Using UPET 0.3.1 with PET-OMat-S+D3(BJ), we go through 12 lead-doped crystals, one at a time, to find a change in volume per atom of 1.188 % within 0.090 %.

Earlier calculations give the distance to the site's neighbours of each candidate, listed below.

| candidate | crystal structure | defect | mean distance to neighbours (Å) |
|---|---|---|---|
| Ga3TlGe4Te4 | Cm | Pb-doped, cell of 24 atoms | 2.888 |
| AlInP2 | Cm | Pb-doped, cell of 32 atoms | 2.615 |
| GaIn3Se4 | P3m1 | Pb-doped, cell of 32 atoms | 2.839 |
| GaInSbP | Pm | Pb-doped, cell of 32 atoms | 2.828 |
| InSe | P-6m2 | Pb-doped, +1.5% biaxial strain in the (0001) plane, cell of 32 atoms | 2.841 |
| LiAlO2 | R-3m | Pb-doped, −0.75% biaxial strain in the (0001) plane, cell of 28 atoms | 2.197 |
| In3AgP2Te2 | P-4m2 | Pb-doped, cell of 32 atoms | 2.842 |
| KSbO3 | R-3 | Pb-doped, cell of 40 atoms | 2.727 |
| InAgSe2 | I-42d | Pb-doped, cell of 32 atoms | 2.820 |
| VAlC2 | P6_3mc | Pb-doped, cell of 32 atoms | 2.219 |
| InCuO2 | P6_3/mmc | Pb-doped, cell of 32 atoms | 2.354 |
| SrSc2O4 | Cmcm | Pb-doped, cell of 42 atoms | 2.354 |

Earlier results give us a hint for lead-doped crystals. Those whose distance to the site's neighbours is larger mostly have a change in volume per atom that is smaller, so we pick candidates with that in mind. We start with Pb-doped GaIn3Se4, whose change in volume per atom comes out as 2.048 %. Too high. We move to Pb-doped In3AgP2Te2, whose distance to the site's neighbours is larger at 2.842 Å, and get 1.241 %. This crystal is the one we were looking for, and the search stops here.